Which of 13 crystals of space group Pnma has a bulk modulus of 51 GPa, within 9 GPa? The bulk modulus is calculated with PBEsol in VASP, one candidate at a time.

Earlier calculations provide the mean nearest-neighbour distance of every candidate, listed below.

\begin{tabular}{lr}
\hline
candidate & mean nearest-neighbour distance (Å) \\
\hline
LiMgAs & 2.64 \\
Sr2Ge & 3.18 \\
LiZnF3 & 1.95 \\
ZrPtSi & 2.56 \\
TaPtSi & 2.46 \\
NbPtSi & 2.48 \\
TiPtSi & 2.46 \\
HfNiSi & 2.44 \\
ZrSi & 2.59 \\
Sr2Pb & 3.38 \\
Ba2Si & 3.29 \\
TlAgS & 2.69 \\
NiB & 1.95 \\
\hline
\end{tabular}

Among crystals of space group Pnma, those with a larger mean nearest-neighbour distance have mostly had a lower bulk modulus in earlier results, and the choice of candidates follows this.

The first candidate is ZrPtSi, with a bulk modulus of 200 GPa. Too high. Next is Ba2Si, whose mean nearest-neighbour distance is larger at 3.29 Å, giving 26 GPa. A straight line through the last two points calls for a mean nearest-neighbour distance of about 3.19 Å. Sr2Ge, whose mean nearest-neighbour distance is 3.18 Å, comes nearest and gives 30 GPa. By a straight line through the last two results, the target lies at a mean nearest-neighbour distance of about 2.60 Å. ZrSi (2.59 Å) is nearest and yields 152 GPa. The result is too high, so TlAgS follows, with a larger mean nearest-neighbour distance of 2.69 Å. It yields 31 GPa. The last two results, joined by a straight line, reach the target at a mean nearest-neighbour distance of about 2.67 Å. Of the remaining crystals, LiMgAs with 2.64 Å is closest. It gives 47 GPa. The value falls inside the tolerance, so the search stops with this crystal.